The question is which of 8 crystals of space group I4/mmm has a longitudinal speed of sound of 2.7 km/s, to within 0.2 km/s. To answer it, we calculate the longitudinal speed of sound candidate by candidate, using PBE in the unnamed plane-wave code.

Before we start, the table shows the known mean atomic mass of every candidate.

| candidate | mean atomic mass (u) |
|---|---|
| Sc4AlN5 | 27.7 |
| Cs2Pb2I5Br | 139.5 |
| TaW3Si8 | 79.8 |
| Sc3GaN4 | 32.6 |
| LiAuO | 73.3 |
| W2MoN3 | 84.3 |
| Sc4InN5 | 36.5 |
| Pd2Si | 80.3 |

For crystals of space group I4/mmm, a higher mean atomic mass mostly goes with a lower longitudinal speed of sound, as earlier results show. That helps us decide which candidate to try.

For Sc4InN5, the first one we try, the longitudinal speed of sound is 8.5 km/s. That is too high, so next we try a crystal with a higher mean atomic mass: Cs2Pb2I5Br, whose mean atomic mass is 139.5 u. It gives 2.3 km/s. We are below the target, which points to a lower mean atomic mass. The next candidate is W2MoN3, with a mean atomic mass of 84.3 u, and it gives 6.5 km/s. Here the search comes to an end without a hit. To see why, look at the range: based on what we have computed and the rule behind the search, the mean atomic mass should sit between 84.3 u and 139.5 u. Every candidate still left lies outside it. Of the crystals we did compute, Cs2Pb2I5Br came closest, with 2.3 km/s.